# Search over strain along [11-20] under uniaxial stress for a chosen mean nearest-neighbour distance of SiC (R3m)

For SiC (R3m), the strain along [11-20] under uniaxial stress giving a mean nearest-neighbour distance of 1.8690 Å, to within 0.0010 Å, was sought through a series of calculations with SevenNet-0+D3(BJ) in SevenNet. The runs were restricted to the following settings: -3, -2, -1 and 0 %.

The run at 0 % came first and gave 1.8813 Å. It was known that stretching a crystal usually moves its atoms apart. As the value was too high, -2 % was chosen next, and it gave 1.8709 Å. The change was in the right direction but too small. A run further along, at -3 %, gave 1.8661 Å. -3 % and -2 % were neighbouring settings, and the target of 1.8690 Å lay between their results, but neither result was within the tolerance. The closer one came from -2 %, with 1.8709 Å. A straight line between the two results reached 1.8690 Å at about -2.4 %.